Among 9 sheets that contain gallium, we want one whose electron affinity is 3.97 eV, within 0.03 eV. The electron affinity is calculated for each candidate in turn, with PBEsol+D3(BJ) in GPAW 26.7.0. The crystal structures had been relaxed beforehand with PBE+D3(BJ). Earlier calculations give the following band gap for each candidate.

```
candidate          form  band gap (eV)
GaInSe2        4 layers          0.597
GaTe           4 layers          0.370
Ga3Te2Se       2 layers          1.244
GaIn3Se3S  single layer          1.603
GaTeCl     single layer          2.388
Ga2SeS         2 layers          1.676
Ga4TeSe3       2 layers          1.186
GaSe       single layer          2.009
GaCuBr4        3 layers          0.170
```

For sheets that contain gallium, earlier results point to a trend: as the band gap goes up, the electron affinity mostly goes down. So a larger band gap suggests a smaller electron affinity, and we pick accordingly.

First up is GaCuBr4, with an electron affinity of 4.70 eV. Too high. Next is GaIn3Se3S, whose band gap is larger at 1.603 eV, and it gives 4.45 eV. Above target, so on to GaTeCl, where the band gap is larger (2.388 eV). It gives 3.95 eV. This is the crystal we were looking for, so the search stops after three runs.